Finding the biaxial strain in the (0001) plane that gives SiPbC2 (R3m) the wanted density

The question addressed here is at which biaxial strain in the (0001) plane the density of SiPbC2 (R3m) reaches 7.54 g/cm³, within 0.02 g/cm³, and calculations with CP2K at the PBE level are used to answer it. Because runs can be performed only at -3, -2, -1 and 0 %, the discussion that follows is confined to these settings.

The search begins at −1 %, where the result is 7.67 g/cm³. The result so far was too high, and since stretching a crystal usually lowers its density, the next run used 0 %, which gave 7.54 g/cm³. This value is within the tolerance of the target, so no further runs were needed, and the search was complete after two runs.